We look for the biaxial strain in the (100) plane at which In7Au4Bi (Amm2) has a volume per atom of 25.84 Å³, within 0.02 Å³, using PET-OMat-S calculations in UPET 0.3.1. Calculations are available only at the following settings: 0, +0.8, +1.6 and +2.4 %.

At 0 %, the result is 25.66 Å³.

The value so far is too low. Since stretching a crystal usually gives it more volume, the next run moves to +1.6 %, which gives 26.00 Å³.

The last two runs, joined by a straight line, point to about +0.85 %. The run at +0.8 %, the nearest setting, gives 25.83 Å³.

The result is close enough to the target of 25.84 Å³, and the search stops here.